## The band gap of AlGa2In3Se6 (single layer) and the biaxial strain in its plane needed to reach a given value

We now ask at which biaxial strain in its plane the band gap of AlGa2In3Se6 (single layer) reaches 1.559 eV, to within 0.040 eV, and we answer this with calculations using PBEsol in the unnamed plane-wave code. In answering this, we are restricted to the settings at which a run can be made, namely 0, +1.2, +2.4 and +4.8 %.

Our first run is made at 0 % and returns 1.700 eV. A value that is too high at an end of the range tells us which way to go, since settings exist on one side only. The next step is +1.2 %, and this run gives 1.534 eV. This meets the target of 1.559 eV within the tolerance, which brings the search to an end. Between the runs, interpolation puts the point of exactly 1.559 eV near +1.02 %.